## A search of crystals of three elements for a specified formation energy

We search among 13 crystals of three elements for a crystal with a formation energy of -1.33 eV/atom, within 0.07 eV/atom. We calculate the formation energy for one candidate at a time with PBEsol in VASP.

For every candidate, the mean atomic mass is already known and appears in the table below.

\begin{tabular}{lrr}
\hline
candidate & structure & mean atomic mass (u) \\
\hline
AgAuI2 & P3m1 & 140 \\
Y3GaN4 & R-3m & 49 \\
Zr4HfN5 & Immm & 61 \\
Cd3TeSe2 & P2/m & 104 \\
Pd2PtTe6 & R-3 & 130 \\
NiHgO2 & P2\_1/c & 73 \\
TlCu7O4 & C2/m & 59 \\
SiGe3O8 & P2/m & 31 \\
SiGe3O8 & P-4m2 & 31 \\
LiAlBr4 & Cmmm & 59 \\
La6InAg & P-6m2 & 132 \\
Y3Mg2Al & P-3m1 & 57 \\
GaFeCo2 & Heusler & 61 \\
\hline
\end{tabular}

In earlier results for crystals of three elements, crystals with a higher mean atomic mass mostly show a higher formation energy. The search relies on this trend. Our first calculation, for La6InAg, gives -0.16 eV/atom. The result lies above the target, which points to NiHgO2 with its lower mean atomic mass of 73 u. It yields -0.60 eV/atom. Since the result is too high, the next candidate has a lower mean atomic mass. SiGe3O8 (P2/m) (31 u) gives -2.03 eV/atom. From a straight line through the two most recent results, the target corresponds to a mean atomic mass of about 52 u. The closest remaining crystal is Y3GaN4 (49 u), with a result of -1.40 eV/atom. This crystal fulfils the criterion, which concludes the search.